Effect of pressure on the volume per atom of BiSbTe3 (R3m), with a target value in view

Using PBE+D3(BJ) in Quantum ESPRESSO, I look for the pressure at which BiSbTe3 (R3m) reaches a volume per atom of 30.55 Å³, within 0.10 Å³. The settings I can compute are limited to 0, 1.5, 3 and 4.5 GPa.

At 0 GPa, the result is 32.37 Å³.

So far the result is too high. Because pressure lowers the volume per atom, the next run used 1.5 GPa. It gives 31.34 Å³.

From a straight line through the last two points, the target lies at roughly 2.7 GPa. I use 3 GPa and get 30.49 Å³.

That is within the tolerance, so the search ends here.